This section identifies which of 10 crystals that contain germanium reaches an effective hole mass of 1.45 mₑ to within 0.05 mₑ. Each candidate is calculated in turn with LDA in GPAW. All structures used here were relaxed beforehand with rev-vdW-DF2. The band gap of each candidate is known from earlier calculations and is listed below.

```
candidate   structure  band gap (eV)
Ge3Cl8         P2_1/c          1.437
InGe2BiS5        P3m1          0.674
GeSnO2         P4/nmm          0.449
Ge8Te3Se4S         Pm          0.419
Zn2GePbO4        P4mm          1.137
MgGeO2           Pnma          1.197
Sc2Ge2S5        P-3m1          0.887
Ge3PbSe2S2       Imm2          0.305
ZnGeO2           C2/m          0.827
Ge4TeSe3         P4mm          0.348
```

Earlier results for crystals that contain germanium link a larger band gap to a larger effective hole mass in most cases, and the candidates are chosen accordingly.

As the first candidate, Ge4TeSe3 has an effective hole mass of 0.10 mₑ. Since the result falls short of the target, the next candidate has a larger band gap. This is Zn2GePbO4 (1.137 eV), which gives 0.83 mₑ. Being below the target, the result calls for a larger band gap. The next candidate, Ge3Cl8 at 1.437 eV, gives 1.45 mₑ. This crystal meets the target, and no further candidates are examined.